Here is our question. Which of 11 films that contain sulfur has an electron affinity of 3.97 eV, within 0.06 eV? We calculate the electron affinity for one candidate at a time, using PBE in VASP. For each candidate, the band gap has been calculated before. These values are collected below.

```
candidate       crystal structure    film  band gap (eV)
CsLuS2(11-20)                R-3m   4.0 Å           2.85
K2TaAgS4(010)                Fddd   6.8 Å           2.38
Pb5Se4S(010)                 Immm   6.2 Å           1.28
CuSbS2(010)                  Pnma   3.8 Å           0.78
Mg3Se2S(11-20)               P3m1   4.2 Å           3.18
ZnCdSeS(11-20)                R3m   8.2 Å           1.71
CoSbS(100)                 Pmn2_1   3.6 Å           0.24
La2Se2S(11-20)              P-6m2   4.6 Å           1.16
Pb2SeS(110)                P4/mmm  12.0 Å           1.14
Pb6SeS5(10-10)              P-3m1  11.1 Å           0.87
CdZnS2(11-20)                 R3m   8.0 Å           1.97
```

We can use earlier results for films that contain sulfur. In these, a larger band gap usually comes with a smaller electron affinity. So the band gap helps us choose.

First we calculate Pb2SeS(110). The result is 3.33 eV.

This falls short of the target. Next we look for a smaller band gap. We take CoSbS(100), whose band gap is 0.24 eV. It yields 4.54 eV.

A straight line through the last two results puts the target at a band gap of about 0.66 eV. Of the remaining candidates, CuSbS2(010) comes nearest (0.78 eV), and it gives 4.14 eV.

By a straight line through the last two points, the target lies near 1.01 eV in band gap. Pb6SeS5(10-10) (0.87 eV) is nearest and gives 4.00 eV.

This is the crystal we were looking for. The search stops here.